# Finding a set formation energy among crystals that contain titanium

Search over 9 crystals that contain titanium for a formation energy of -3.247 eV/atom, within 0.100 eV/atom. Method: PBE. Program: CP2K. One candidate per run. The volume per atom of each candidate is known from earlier calculations. The table lists them.

```
candidate   structure  volume per atom (Å³)
Ti2C             R-3m                13.279
TiSiN2O            Cc                14.373
Zr2TiWSi4          Pm                16.095
Zr3TiO8         I-42m                11.381
Ti2SnPb3O9       P4mm                14.589
Sr2HfTiO6        Amm2                13.331
BaTiO3           P4mm                13.455
Ti2NbPt       Heusler                16.138
KLaTi2O6       P4/mmm                12.219
```

The choice follows a trend seen in earlier results for crystals that contain titanium. There, a larger volume per atom mostly means a higher formation energy.

Starting with Ti2SnPb3O9 gives a formation energy of -1.964 eV/atom. The result is above the target. Ti2C has a smaller volume per atom (13.279 Å³) and is tried next. It gives -0.700 eV/atom. The result for Ti2C moved away from the target, against the rule of thumb. So the volume per atom is not all that counts. The search goes on. Since the value is too high, a crystal with a smaller volume per atom comes next. That is Zr3TiO8, at 11.381 Å³, and it yields -3.315 eV/atom. This crystal meets the target. Done.